The aim was to find, among 15 crystals of space group C2/m that contain oxygen, a crystal whose minimum direct gap is 5.783 eV to within 0.200 eV. Each candidate was calculated separately using r2SCAN+D3(BJ)-ATM in the unnamed code.

Earlier calculations provide the formation energy for every candidate, as shown in the following table.

| candidate | formation energy (eV/atom) |
|---|---|
| Ga2O3 | -2.12 |
| Al2O3 | -3.32 |
| MgZnH4O4 | -1.58 |
| V2O5 | -2.30 |
| H4C9N2O | -0.07 |
| Ca2Ge3O8 | -2.41 |
| Na2LiRh3O6 | -1.39 |
| Li2GaInO4 | -2.07 |
| GaInAu2O4 | -1.24 |
| Ba2TaBiO6 | -2.81 |
| ScIn2Cu3O6 | -1.74 |
| TaAlO4 | -3.21 |
| GaInAg2O4 | -1.32 |
| GaInCu2O4 | -1.40 |
| Mg4Zn3O7 | -2.40 |

For crystals of space group C2/m that contain oxygen, previous results indicate that the formation energy and the minimum direct gap tend to move in opposite directions: where the formation energy is higher, the minimum direct gap is mostly smaller. This informs the order of candidates.

For the first candidate, Ga2O3, the minimum direct gap comes out as 3.101 eV.

The value is too low. Moving to a lower formation energy, the next candidate was Al2O3, with -3.32 eV/atom, and it gave 5.918 eV.

This crystal is therefore the one that was sought.